Which of the 8 films with (10-10) faces has a surface energy of 1.761 J/m², within 0.060 J/m²? We calculate the surface energy of one candidate after another with SevenNet-0 in SevenNet 0.13.0.

Each candidate has already had its mean nearest-neighbour distance calculated, and these earlier results are summarised below.

```
candidate       crystal structure    film  mean nearest-neighbour distance (Å)
CaMg2(10-10)             P6_3/mmc  16.1 Å                                3.241
In3Ni2(10-10)               P-3m1   3.8 Å                                2.560
MgAl(10-10)                  R-3m   3.5 Å                                2.853
CaAgP(10-10)                P-62m  18.3 Å                                2.723
Zr2NbN3(10-10)              P-3m1   8.3 Å                                2.158
Ta2C(10-10)             CdI2 type   8.0 Å                                2.162
TaN(10-10)              NiAs type   7.5 Å                                2.166
Li5Mg(10-10)                P-62m  18.3 Å                                2.983
```

Among films with (10-10) faces, a larger mean nearest-neighbour distance has mostly gone together with a lower surface energy in earlier results. This trend, which we apply only within films with (10-10) faces, guides our choice.

We start with Ta2C(10-10) and obtain a surface energy of 3.146 J/m². That is too high, so the next candidate should have a larger mean nearest-neighbour distance: CaAgP(10-10), with 2.723 Å, which gives 0.785 J/m². A straight line through the last two results puts the target at a mean nearest-neighbour distance of about 2.491 Å. Of the candidates left, In3Ni2(10-10) comes nearest with 2.560 Å, and it gives 0.975 J/m². Since the result is below the target, we turn to a crystal with a smaller mean nearest-neighbour distance, namely TaN(10-10) (2.166 Å). It gives 1.436 J/m². After four runs, the search stops without finding the crystal it was meant to find. The rule behind the search and the values obtained so far place the wanted mean nearest-neighbour distance between 2.162 Å and 2.166 Å, but no remaining candidate has a mean nearest-neighbour distance in that range. Of the crystals computed, TaN(10-10) came closest, with 1.436 J/m².